Mean nearest-neighbour distance of BaCaNb2O6 (P4/mmm) and the shear strain between [001] and [110] required for a given value

Which shear strain between [001] and [110] gives BaCaNb2O6 (P4/mmm) a mean nearest-neighbour distance of 2.162 Å, to a tolerance of 0.001 Å? Runs with PBEsol in the unnamed plane-wave code settle the question. Results can be obtained at 0, +1.8, +3.6 and +5.4 % and at no other setting.

A first run at 0 % gives 2.165 Å. At the extreme setting used first, the value was too high. This leaves only the settings on one side to be tried. The run at +3.6 % gives 2.159 Å. From the last two runs, a linear estimate puts the target at about +1.8 %. At +1.8 %, the nearest setting to this, the result is 2.162 Å. The result meets the target within the tolerance, and the search stops here, after three runs.